We search for the pressure that brings the lattice parameter a of Ge2SiN4 (P2_1/m) to 7.7441 Å, with a tolerance of 0.0100 Å. Each run uses PBEsol in VASP 6.6.1. The calculations can be set up for the following settings and no others: 0, 4, 8 and 12 GPa.

At 0 GPa, the first calculation yields 7.8785 Å. The value so far is too high. Since pressure usually shortens the lattice parameters, the next run uses 8 GPa. It gives 7.7705 Å.

The step helped but was too small. At 12 GPa the result is 7.7201 Å. The settings 8 GPa and 12 GPa are neighbours, and the target of 7.7441 Å lies between their results. Neither result is within the tolerance. The closest is 12 GPa, with 7.7201 Å. A straight line between the two results reaches the target at about 10.1 GPa.

The following table summarizes every run in the order in which it was performed.

| pressure (GPa) | a (Å) |
|---|---|
| 0 | 7.8785 |
| 8 | 7.7705 |
| 12 | 7.7201 |